# Which of the crystals of the Cu3Au type has the Fermi velocity we need

To find a crystal with a Fermi velocity of 3.114 ×10⁵ m/s (within 0.100 ×10⁵ m/s) among 10 crystals of the Cu3Au type, I ran MS-B86bl calculations in VASP 6.6.1, one candidate after another. The mean atomic mass of every candidate is already known and is listed below.

| candidate | mean atomic mass (u) |
|---|---|
| VMn3 | 53.9 |
| Al3Pt | 69.0 |
| VRu3 | 88.5 |
| TiIr3 | 156.1 |
| Co3Pt | 93.0 |
| Fe3Mo | 65.9 |
| NbFe3 | 65.1 |
| Fe3Pt | 90.7 |
| PtRu3 | 124.6 |
| VCo3 | 56.9 |

Past results for crystals of the Cu3Au type show the mean atomic mass and Fermi velocity rising together for the most part, with a higher mean atomic mass generally meaning a higher Fermi velocity. That shaped the order of the search.

First up was PtRu3, at 6.282 ×10⁵ m/s.

Since the result is above the target, I picked VCo3, whose mean atomic mass is lower, at 56.9 u. It came out at 3.201 ×10⁵ m/s.

This crystal fits the target, so no further candidates needed checking.